Problem: which of 13 crystals of three elements has a transverse speed of sound of 2.839 km/s within 0.090 km/s? The transverse speed of sound is calculated one candidate at a time with SOGGA in VASP 6.6.1. The volume per atom of each candidate is known from earlier calculations and is listed below.

| candidate | structure | volume per atom (Å³) |
|---|---|---|
| CaCuBi | half-Heusler | 23.501 |
| Ti2Co3Ir3 | R-3m | 12.652 |
| CuSi2P3 | Imm2 | 17.524 |
| TeSeO6 | R-3 | 10.542 |
| LaLuO3 | P-6m2 | 19.532 |
| YAl3O6 | R3 | 9.558 |
| Mg3BeSe4 | P-43m | 23.424 |
| AgInTe2 | I-42d | 32.575 |
| CaCuBi | P6_3mc | 22.687 |
| Lu4SeS3 | Pm-3m | 19.245 |
| MgBe3Se4 | P-43m | 18.950 |
| Ga6As5N | P31m | 20.088 |
| CaCuBi | Pnma | 22.806 |

In earlier results for crystals of three elements, the transverse speed of sound mostly falls as the volume per atom rises: a larger volume per atom goes with a lower transverse speed of sound. The candidates are chosen accordingly. Starting with Ti2Co3Ir3, the calculated transverse speed of sound is 3.314 km/s. The result exceeds the target. The next candidate has a larger volume per atom: CuSi2P3 (17.524 Å³), giving 4.016 km/s. Contrary to the guide, CuSi2P3 moves the result away from the target. The volume per atom is therefore not the only factor, and the search goes on. Since the value lies above the target, CaCuBi (half-Heusler) is chosen for its larger volume per atom of 23.501 Å³. It yields 2.190 km/s. From a straight line through the two latest results, the volume per atom sought is about 21.377 Å³, so Ga6As5N, whose volume per atom of 20.088 Å³ is nearest among those remaining, is calculated next. It gives 2.869 km/s. The tolerance is met, and this crystal is the one looked for. The search took four runs.